ThSn3 (Cu3Au type): choosing the biaxial strain in the (001) plane to reach a target density

Using r2SCAN in VASP, we look for the biaxial strain in the (001) plane at which the density of ThSn3 (Cu3Au type) equals 9.216 g/cm³ to within 0.007 g/cm³. We can run the calculation at -3, -2, -1 and 0 %, and at no other setting.

Our starting point is 0 %, which gives 9.146 g/cm³. The result so far is too low, and stretching a crystal usually lowers its density. On that basis the search continues with -1 %, which returns 9.189 g/cm³.

From the last two runs, a linear estimate gives about -1.6 %. At -2 %, the nearest available setting, the result is 9.217 g/cm³. Since this is within the tolerance, we stop here.

The runs discussed above are listed in the table that follows, in the order they were performed.

\begin{tabular}{lr}
\hline
strain (\%) & density (g/cm³) \\
\hline
0 & 9.146 \\
-1 & 9.189 \\
-2 & 9.217 \\
\hline
\end{tabular}